The task is to find the biaxial strain in its plane at which MoTeSe (single layer) has a mean nearest-neighbour distance of 2.6035 Å, to within 0.0020 Å, using calculations with PBEsol in VASP 6.6.1. The set of possible settings is fixed: runs can be made at -2.4, -1.2, 0, +1.2 and +2.4 %, but not at any other value.

We begin with a run at 0 %, which gives 2.5862 Å. Since the value is too low and stretching a crystal usually moves its atoms apart, there is no need to test settings on the other side. The next run, at +2.4 %, produces 2.6029 Å. This result is within the tolerance, which completes the search.